Among 10 crystals that contain silicon, the question is which has a Young's modulus of 94.52 GPa, within 10.00 GPa. To answer it, candidates are calculated in turn with PBE in GPAW 26.7.0. Previous calculations provide the volume per atom of each candidate. They are listed in the table below.

```
candidate         structure  volume per atom (Å³)
SiGe5N8               F-43m                 9.970
SiO2               P4_12_12                15.178
SiGe                   R-3m                22.091
SiGe4Pb3              P-43m                29.983
SiPbO3     cubic perovskite                10.563
Si3Ge                   R3m                21.276
Hf5SiN8               F-43m                12.617
SiSn                  P-6m2                27.779
Si2Ge5C               P-42m                19.784
CrSi2                I4/mmm                11.974
```

To choose among the candidates, we use what earlier results for crystals that contain silicon show: a larger volume per atom mostly comes with a lower Young's modulus. We begin with SiGe. Its Young's modulus comes out as 131.82 GPa. Since the result lies above the target, we turn to a crystal with a larger volume per atom. This is SiSn, at 27.779 Å³, and it gives 89.96 GPa. The search ends with this crystal, after two runs.